For CaSe (rock salt), the question is what biaxial strain in the (001) plane gives a band gap of 2.13 eV, within 0.01 eV. Runs at different settings were calculated in GPAW with PBE+D3. It should be kept in mind that runs are possible only at -1.2, 0, +1.2 and +2.4 %.

Starting at 0 %, the calculated value is 2.05 eV. Because the result is too low and the direction is not yet known, a second run is made at +1.2 %. This gives 2.09 eV. The last two results suggest, using a straight line, that the target lies at about +2.4 %. The run at +2.4 %, the nearest available setting, gives 2.13 eV. With this value inside the tolerance, the search is finished.